The task is to find, among 11 crystals that contain nickel, one with a maximum zone-centre phonon frequency without LO shift of 398 cm⁻¹ within 10 cm⁻¹. Candidates are calculated one by one with PBEsol in VASP. The table gives the volume per atom of the candidates, known from earlier calculations.

```
candidate              volume per atom (Å³)
MgNiBi (half-Heusler)                 19.66
NiPt3 (Cu3Au type)                    13.97
CoNi (CsCl type)                      10.52
MnZnNiRh (Pmmm)                       12.49
NiPtRu2 (P-6m2)                       13.16
Nb2NiSi2 (Immm)                       13.97
In2Ni2Au (P3m1)                       16.59
AlCoNiIr (Pmmm)                       11.99
TiNi2B (Heusler)                      10.26
MnNiPtGe (F-43m)                      13.30
NiBiO3 (R3c)                          11.10
```

For crystals that contain nickel, earlier results link a larger volume per atom to a lower maximum zone-centre phonon frequency without LO shift in most cases. The choice of the next candidate follows this trend.

The search starts with NiBiO3, which gives 543 cm⁻¹.

The result is too high. A crystal with a larger volume per atom follows, NiPt3 at 13.97 Å³, and gives 214 cm⁻¹.

A straight line through the two latest results gives about 12.36 Å³ for the volume per atom. The nearest candidate left, MnZnNiRh at 12.49 Å³, gives 283 cm⁻¹.

Since the value lies below the target, AlCoNiIr is chosen next for its smaller volume per atom of 11.99 Å³. It yields 343 cm⁻¹.

No untried candidate has a volume per atom between 11.10 Å³ and 11.99 Å³, the range in which the results and the search rule place the wanted crystal. The search therefore stops without a find. Of the crystals computed, AlCoNiIr came closest, at 343 cm⁻¹.